Finding the right biaxial strain in the (0001) plane for a target strain normal to the plane of MnFeGe (P6_3/mmc)

The question here: at what biaxial strain in the (0001) plane does the strain normal to the plane of MnFeGe (P6_3/mmc) reach -0.5 %, within 0.1 %? We answer it with PBEsol calculations in Quantum ESPRESSO. Only the settings -1, -0.5, +0.5 and +1 % can actually be computed here.

Starting at +0.5 %, we obtain -0.2 %. So far the result is too high. We know that a crystal that is stretched in a plane usually gets thinner across it. That points us to +1 %, and this run gives -0.5 %. That is within the tolerance, so the search ends here after two runs.